## Screening of single layers by effective electron mass

To find an effective electron mass of 2.4 mₑ within 0.1 mₑ among 10 single layers, the candidates are calculated one by one with PBE in SIESTA.

For each candidate, the band gap is known from earlier calculations and is given below.

| candidate | band gap (eV) |
|---|---|
| PbF4 | 1.976 |
| PbCl2 | 3.096 |
| YCl3 | 4.994 |
| BaBi2Te4 | 1.123 |
| ScSbTeSe2 | 1.272 |
| PbBr2 | 2.846 |
| PbI2 | 2.653 |
| PbBi2Te4 | 1.121 |
| InSbTeSe2 | 0.758 |
| GaSBr | 1.485 |

Among single layers, a larger band gap mostly goes with a larger effective electron mass, according to earlier results. The search makes use of this. Starting with PbF4, the effective electron mass is found to be 1.1 mₑ. The result lies below the target. The search therefore moves to YCl3, whose band gap is larger at 4.994 eV, and obtains 2.4 mₑ. This crystal matches the target 2.4 mₑ, so the search stops here after two runs.